This study identifies, by calculation, the thickness of a film with (001) faces required for the mean nearest-neighbour distance of CdO (rock salt) to equal 2.3588 Å within 0.0003 Å. All runs use r2SCAN as implemented in VASP. Runs are available exclusively at 4.7, 9.4, 14.1 and 18.8 Å, and no intermediate settings were examined.

An initial run at 9.4 Å yields 2.3564 Å. The value is too low. Since one run alone does not show which way to proceed, a further run is made at 18.8 Å, which yields 2.3589 Å. This value meets the target within the tolerance, and no further calculations are required.